## Debye temperature of AlFeCo2 (Heusler) as a function of share of Al replaced by In

This section determines the share of Al replaced by In at which the Debye temperature of AlFeCo2 (Heusler) reaches 571.2 K, within 9.0 K, using PBEsol calculations in the unnamed code. Runs can be carried out at 0, 33.3, 66.7 and 100 %, and at no other setting.

A first calculation at 66.7 % yields 436.9 K.

This value is too low, and a single run does not show which direction to take, so a second run is made at 33.3 %. It gives 497.8 K.

The last step moved in the right direction but not far enough, so the next run is made at 0 %. It gives 568.3 K.

This is within the tolerance, and the search ends after three runs.